## Using strain along [010] under uniaxial stress to steer Si3SnO8 (C2/m) toward a chosen band gap

The aim is to find the strain along [010] under uniaxial stress at which Si3SnO8 (C2/m) has a band gap of 2.891 eV, to within 0.020 eV. The runs use PBE in GPAW 26.7.0. We can only run the calculations at -2, -1, 0, +1 and +2 %.

The first run, at 0 %, gives 3.105 eV. That is too high. One run does not show which way to go, so a second run follows at −2 %. It gives 3.329 eV. Following a straight line through the two latest results, the target should lie near +1.9 %. The run at +2 %, the nearest setting, gives 2.889 eV. This is close enough to 2.891 eV: 2.889 eV at +2 %, found in three runs.